A wanted effective hole mass within a set of crystals of four elements

The task is to find, among 12 crystals of four elements, one whose effective hole mass is 2.376 mₑ to within 0.080 mₑ. Each candidate is calculated in turn with PBE in ABINIT. Keep in mind that the structures were not relaxed with the same method: the relaxation was done with PBEsol. From earlier calculations we already know the band gap of every candidate. These values are collected in the following table.

```
candidate,band gap (eV)
AlAgAs2P2 (C2),0.95
CsKPb2Cl6 (P4/mmm),1.97
YSc2GaN4 (C2/m),0.57
YScGaN3 (P3m1),0.80
NaLiTa2O6 (R3),3.43
Sc2AlInN4 (I-4m2),1.46
AlGaHgS4 (I-4),1.88
CsPbBrCl2 (Pmn2_1),3.11
Sc2AlGaO6 (P-6m2),3.30
Li2TaNbO6 (Amm2),3.45
ZrHfPb2O6 (P4mm),2.24
AlGaBN3 (P3m1),2.90
```

Earlier results for crystals of four elements show that those with a larger band gap mostly have a larger effective hole mass. We use this to guide the choice.

We begin with YScGaN3, which gives 0.639 mₑ. That is too low, so we turn to a crystal with a larger band gap: AlGaBN3, with 2.90 eV. It gives 0.575 mₑ. With AlGaBN3, the result moved away from the target although the band gap pointed the other way. We take this into account and go on. To bring the result up, we pick a crystal with a larger band gap, namely Li2TaNbO6 at 3.45 eV. The calculation gives 3.202 mₑ. Fitting a straight line through the last two points, we aim for a band gap of about 3.28 eV. That leads us to Sc2AlGaO6 (3.30 eV), which gives 1.163 mₑ. Too low. We therefore choose NaLiTa2O6, with a larger band gap of 3.43 eV, and obtain 2.417 mₑ. So this crystal fits the target within the tolerance, and we stop here.